# Finding the share of Te replaced by S at which BiSb3Te4Se2 (Cm) reaches a given lattice parameter c

The question was which share of Te replaced by S gave BiSb3Te4Se2 (Cm) a lattice parameter c of 7.01 Å, within 0.02 Å. It was answered with calculations using PBE+D4 in CP2K. The set of settings at which runs could be made was restricted to 0, 25, 50, 75 and 100 %.

Starting at 50 %, the calculated value was 7.09 Å. The result was too high. With only one point, the direction was unknown, so 100 % was tried next, and it gave 6.91 Å. Following a straight line through the last two points, the target was expected at about 72 %. The next run, at 75 %, gave 7.00 Å. This was within the tolerance of the target, and the search ended after three runs.